Search among 10 crystals that contain technetium for one with a longitudinal speed of sound of 6.06 km/s, with a tolerance of 0.20 km/s. The longitudinal speed of sound of each candidate is calculated in turn, with PBEsol in VASP 6.6.1.

Earlier calculations already give the volume per atom of every candidate, listed below.

```json
[
  {"candidate": "TlTcO4 (I4_1/a)", "volume per atom (Å³)": 17.45},
  {"candidate": "TiTc (CsCl type)", "volume per atom (Å³)": 14.42},
  {"candidate": "Ni3Tc (Cu3Au type)", "volume per atom (Å³)": 11.30},
  {"candidate": "KTcO4 (I4_1/a)", "volume per atom (Å³)": 16.78},
  {"candidate": "RbKTc2O8 (I-4)", "volume per atom (Å³)": 17.66},
  {"candidate": "NiTc3 (Cu3Au type)", "volume per atom (Å³)": 13.03},
  {"candidate": "TcSi (P2_13)", "volume per atom (Å³)": 13.21},
  {"candidate": "TcO3 (ReO3 type)", "volume per atom (Å³)": 12.87},
  {"candidate": "AgTcO4 (I4_1/a)", "volume per atom (Å³)": 13.05},
  {"candidate": "RbTcO4 (I4_1/a)", "volume per atom (Å³)": 18.49}
]
```

Guiding the choice: in earlier results for crystals that contain technetium, those with a larger volume per atom mostly had a lower longitudinal speed of sound.

For AgTcO4, the first candidate, the calculated longitudinal speed of sound is 3.39 km/s. With the value too low, Ni3Tc comes next for its smaller volume per atom of 11.30 Å³, and it gives 5.95 km/s. Ni3Tc meets the target with 5.95 km/s, after two runs.